The aim is to identify which of 12 films with (0001) faces has an ionisation energy of 5.194 eV, to within 0.200 eV. The ionisation energy is calculated with PBE in VASP, one candidate at a time. Values of the mean nearest-neighbour distance, obtained in earlier calculations, are available for all candidates and are given below.

```
candidate	crystal structure	film	mean nearest-neighbour distance (Å)
GdCl3(0001)	P6_3/m	8.1 Å	2.713
AlN(0001)	P6_3/mmc	12.6 Å	1.913
Si3N4(0001)	P6_3/m	5.9 Å	1.669
HfC(0001)	P6_3/mmc	9.3 Å	2.221
Na3P(0001)	P6_3/mmc	17.5 Å	2.898
Al2GaBiO6(0001)	–	9 Å, Bi at the surface	1.915
In2Se3(0001)	R-3c	6.3 Å	2.618
Ge3N4(0001)	–	8 Å, N at the surface	1.813
K3P(0001)	P6_3/mmc	10.1 Å	3.367
CsRb2Bi(0001)	–	12 Å, Cs at the surface	3.874
Al2O3(0001)	R-3c	13.1 Å	1.828
Li3Sb(0001)	P6_3/mmc	12.5 Å	2.676
```

Earlier results for films with (0001) faces show that those with a larger mean nearest-neighbour distance mostly have a lower ionisation energy. This tendency guides the choice of candidates here. The calculation for K3P(0001), taken first, gives 2.101 eV. This value is too low, so a crystal with a smaller mean nearest-neighbour distance is considered next: HfC(0001), whose mean nearest-neighbour distance is 2.221 Å. It gives 3.948 eV. Since the result falls short of the target, the next candidate is chosen with a smaller mean nearest-neighbour distance. This is Ge3N4(0001), with a mean nearest-neighbour distance of 1.813 Å, and its calculation yields 5.921 eV. A straight line through the last two results places the target at a mean nearest-neighbour distance of about 1.963 Å. Of the remaining candidates, Al2GaBiO6(0001) comes nearest, with 1.915 Å, and it gives 4.444 eV. To raise the result, a candidate with a smaller mean nearest-neighbour distance is selected, namely Al2O3(0001) (1.828 Å). It yields 6.486 eV. The result is above the target, which points to a crystal with a larger mean nearest-neighbour distance. For AlN(0001), with a mean nearest-neighbour distance of 1.913 Å, the value obtained is 5.273 eV. With this result, the crystal sought has been found, the target of 5.194 eV having been met after six runs.